## Finding a crystal with a given bulk modulus among crystals that contain arsenic

Among 15 crystals that contain arsenic, one with a bulk modulus of 36 GPa, within 2 GPa, was to be found. Candidates were calculated one at a time with PET-MAD-S 1.6+D3(BJ) in UPET 0.3.1.

The table below gives the mean nearest-neighbour distance for each candidate, as obtained in earlier calculations.

\begin{tabular}{lrr}
\hline
candidate & structure & mean nearest-neighbour distance (Å) \\
\hline
AlGaIn4As6 & Cm & 2.50 \\
K4Ag2BiAs & Amm2 & 3.01 \\
Al3Ga2In5As10 & Pm & 2.50 \\
AlAsSe2S2 & P-4 & 2.26 \\
AlAs & zinc blende & 2.45 \\
SbAsI6 & R3 & 2.89 \\
AsPTe3 & C2/m & 2.77 \\
Al2In2SbAs2P & Pm & 2.49 \\
AlInSbAs & P3m1 & 2.55 \\
BiAs3Te5Se & Cm & 2.73 \\
Ga3CuAsPTe2 & I2\_12\_12\_1 & 2.45 \\
AlGa4InAs6 & P3m1 & 2.46 \\
Ga6SbAsP4 & Pm & 2.37 \\
Al2BAsP2 & I-4m2 & 2.23 \\
Al2GaIn2As5 & Pm & 2.48 \\
\hline
\end{tabular}

Earlier results for crystals that contain arsenic show that those with a larger mean nearest-neighbour distance mostly have a lower bulk modulus, and this was used to guide the choice of candidates. The first calculation was done for Al2BAsP2 and gave a bulk modulus of 97 GPa. To bring the result down, AsPTe3 was taken next, as its mean nearest-neighbour distance of 2.77 Å is larger. It gave 36 GPa. This agrees with the target of 36 GPa within the tolerance, and the search was concluded with this crystal. In total, two runs were made.